### The pressure at which Nb (bcc) attains a prescribed density of states near the Fermi level

The pressure is varied until the density of states near the Fermi level of Nb (bcc) lies within 0.01 states/eV per atom of 1.43 states/eV per atom. The density of states near the Fermi level is obtained with PW91 in Elk. The structures were not relaxed with the method used here but with PBE. Only the settings 0, 4, 8 and 16 GPa are available for calculation.

A first calculation at 8 GPa gives 1.49 states/eV per atom.

The value is too high. The direction is not yet known, so a further run is made at 0 GPa. It yields 1.56 states/eV per atom.

The last two runs, joined by a straight line, point to about 14.9 GPa. The closest available setting, 16 GPa, gives 1.43 states/eV per atom.

This is within the tolerance. The search is complete.